Here 11 chlorine-doped crystals are searched for a change in volume per atom of 0.375 %, within 0.070 %, with one candidate at a time calculated by PBE+D3(BJ) in VASP 6.6.1. The distance to the site's neighbours of each candidate is known from earlier calculations and is listed below.

| candidate | crystal structure | defect | mean distance to neighbours (Å) |
|---|---|---|---|
| SnS2 | P6_3mc | Cl-doped, cell of 24 atoms | 2.75 |
| HfSe2 | CdI2 type | Cl-doped, cell of 27 atoms | 2.68 |
| WSeS | P-6m2 | Cl-doped, cell of 24 atoms | 2.54 |
| Mo2SeS3 | P3m1 | Cl-doped, cell of 24 atoms | 2.52 |
| Sn4SeS7 | P3m1 | Cl-doped, cell of 36 atoms | 2.78 |
| Sb2Te2S | R3m | Cl-doped, cell of 35 atoms | 2.98 |
| Sb2TeSe2 | R3m | Cl-doped, +2% biaxial strain in the (0001) plane, cell of 35 atoms | 2.94 |
| Bi6TeSe5 | P3m1 | Cl-doped, cell of 36 atoms | 2.95 |
| TaMoSe2S2 | P-6m2 | Cl-doped, −3% biaxial strain in the (0001) plane, cell of 24 atoms | 2.48 |
| ZrTeSe | P-3m1 | Cl-doped, cell of 24 atoms | 2.69 |
| PtSe2 | CdI2 type | Cl-doped, −1.5% biaxial strain in the (0001) plane, cell of 27 atoms | 2.58 |

For chlorine-doped crystals, earlier results indicate that the change in volume per atom is mostly larger where the distance to the site's neighbours is larger. The search uses this as a guide. First comes Cl-doped PtSe2, with a change in volume per atom of 0.660 %. Too high a result calls for a smaller distance to the site's neighbours, and Cl-doped Mo2SeS3, with 2.52 Å, gives 0.335 %. Since this is within the tolerance of the target value, this crystal is the one that was looked for, found after two runs.